# Looking through crystals of four elements for the right maximum zone-centre phonon frequency without LO shift

Which of these 13 crystals of four elements has a maximum zone-centre phonon frequency without LO shift of 341.0 cm⁻¹, within 20.0 cm⁻¹? We calculate the maximum zone-centre phonon frequency without LO shift one candidate at a time with PBEsol in VASP. The table below collects the mean nearest-neighbour distance of each candidate, taken from earlier calculations.

| candidate | structure | mean nearest-neighbour distance (Å) |
|---|---|---|
| In4As2PN | Cm | 2.384 |
| In2BAsP2 | I-4m2 | 2.332 |
| ScInBN3 | P3m1 | 2.088 |
| HfTiPb2O6 | I4mm | 2.059 |
| CuAu2PS4 | I-4 | 2.211 |
| Al3Ga2SbAs4 | R3m | 2.473 |
| RbGe2AsBr2 | P-6m2 | 2.956 |
| Zr2HfCN2 | I4/mmm | 2.275 |
| LiAlCd2Se4 | I-42m | 2.477 |
| Cs2AgSbBr6 | Fm-3m | 2.989 |
| Zr2HfNbN4 | P-6m2 | 2.230 |
| KMnCuS2 | I-4m2 | 2.574 |
| Cd2HgTeS2 | P3m1 | 2.577 |

Earlier results for crystals of four elements show that those with a larger mean nearest-neighbour distance mostly have a lower maximum zone-centre phonon frequency without LO shift. We use this to guide the choice.

We began with Cd2HgTeS2, whose maximum zone-centre phonon frequency without LO shift comes out at 282.4 cm⁻¹. The result is below the target, so the next pick has a smaller mean nearest-neighbour distance. That is LiAlCd2Se4, with 2.477 Å, and it gives 352.4 cm⁻¹. This crystal meets the target of 341.0 cm⁻¹, which completes the search.